This entry finds the pressure at which the lattice parameter a of Si3C (P-4m2) reaches 3.41 Å, within 0.01 Å. Calculations with PBE in GPAW 26.7.0 supply each value. Runs are possible at 0, 3, 6 and 9 GPa only.

A first run at 0 GPa returns 3.44 Å. So far the result is too high, and pressure usually shortens the lattice parameters. The next run therefore uses 6 GPa and yields 3.39 Å.

A straight line through the two latest results meets the target near 3.6 GPa. The closest available setting is 3 GPa, which gives 3.42 Å. This lies within the tolerance, so the search stops here.